Using PET-OMat-S+D3(BJ) in UPET 0.3.1, I search for the pressure that gives Na4TeO5 (P-1) a mean nearest-neighbour distance of 2.039 Å, with a tolerance of 0.003 Å. The available settings are 0, 4, 8, 12 and 16 GPa. I cannot run the calculation at any other value.

At 0 GPa, the first calculation yields 2.094 Å. The value so far is too high. Since pressure usually brings the atoms closer together, I moved to 8 GPa, which gave 2.055 Å. Drawing a straight line through the last two points, I expect the target at about 11.3 GPa. The run at 12 GPa, the nearest setting, gives 2.041 Å. This result is close enough to the target of 2.039 Å, and I end the search after three runs.